Which of the crystals of space group I-4 has the wanted band gap

Among 8 crystals of space group I-4, the aim is one with a band gap of 0.9 eV, within 0.1 eV. Candidates are calculated one after another with PW91 in SIESTA 5.4.2.

For each candidate, the formation energy is known from previous calculations:

```
candidate   formation energy (eV/atom)
AlIn4As5                         -0.32
AlIn4Sb5                         -0.15
AlGaAg2Te4                       -0.30
AlGaIn2N4                        -0.58
CaGa2Se4                         -1.03
Ga2CdSe4                         -0.66
AlIn4P5                          -0.33
Si5GeN8                          -0.95
```

For crystals of space group I-4, earlier results show a smaller band gap mostly in those with a higher formation energy. The search follows this. First candidate: Si5GeN8, giving 3.4 eV. Too high. I moved to a higher formation energy with AlGaAg2Te4 (-0.30 eV/atom), which gives 0.6 eV. A straight line through the last two results puts the target at a formation energy of about -0.37 eV/atom. Of those left, AlIn4P5 comes nearest (-0.33 eV/atom), and it gives 0.9 eV. This crystal is the one being sought, so the search ends after three runs.